### The pressure that gives CuI (zinc blende) a chosen width of the top valence band

The aim is to find the pressure at which the width of the top valence band of CuI (zinc blende) reaches 1.65 eV, within 0.09 eV. Calculations with PBE in the unnamed plane-wave code answer this. Only the settings -2, -1, 0, 3, 7, 15, 30, 50, 75 and 100 GPa were available for the runs.

The starting point is 0 GPa. It gives 1.47 eV. The value is too low. A single run cannot show the trend, so we also run at -1 GPa. That gives 1.38 eV.

Fitting a straight line to the last two runs points to about 2.0 GPa. We take 3 GPa as the nearest option. The result is 1.70 eV. This value meets the target of 1.65 eV within the tolerance. The search is complete.